To identify which of 14 crystals that contain magnesium reaches a minimum direct gap of 1.91 eV, within 0.20 eV, the candidates are calculated in turn with LDA in VASP 6.6.1. Relaxation of the structures had been carried out beforehand with PBE. The mean atomic mass of each candidate is already known and is listed below.

```json
[
  {"candidate": "MgZnO2", "structure": "Pmn2_1", "mean atomic mass (u)": 30.42},
  {"candidate": "MgSiO3", "structure": "Pnma", "mean atomic mass (u)": 20.08},
  {"candidate": "MgPbSeS", "structure": "R3m", "mean atomic mass (u)": 85.63},
  {"candidate": "MgHfAl2O6", "structure": "R32", "mean atomic mass (u)": 35.28},
  {"candidate": "CaMg2Bi2", "structure": "P-3m1", "mean atomic mass (u)": 101.33},
  {"candidate": "MgZn3CdO5", "structure": "R3m", "mean atomic mass (u)": 41.28},
  {"candidate": "MgTiO3", "structure": "I4/mcm", "mean atomic mass (u)": 24.03},
  {"candidate": "MgZn3CdSe5", "structure": "R3m", "mean atomic mass (u)": 72.77},
  {"candidate": "MgZnF4", "structure": "P-42_1m", "mean atomic mass (u)": 27.61},
  {"candidate": "MgGeO3", "structure": "C2/m", "mean atomic mass (u)": 28.99},
  {"candidate": "MgZn3CdS5", "structure": "R3m", "mean atomic mass (u)": 49.32},
  {"candidate": "MgSiO3", "structure": "R-3", "mean atomic mass (u)": 20.08},
  {"candidate": "MgSc2PbO6", "structure": "P-6m2", "mean atomic mass (u)": 41.74},
  {"candidate": "MgSeO4", "structure": "Cmcm", "mean atomic mass (u)": 27.88}
]
```

It is known from earlier results for crystals that contain magnesium that the minimum direct gap is mostly smaller when the mean atomic mass is higher. The search is directed accordingly.

The first candidate is CaMg2Bi2, for which a minimum direct gap of 0.38 eV is obtained. The result falls short of the target, and a candidate with a lower mean atomic mass is therefore chosen, namely MgPbSeS (85.63 u). It yields 2.01 eV. The target is met by this crystal, so no further candidates are examined.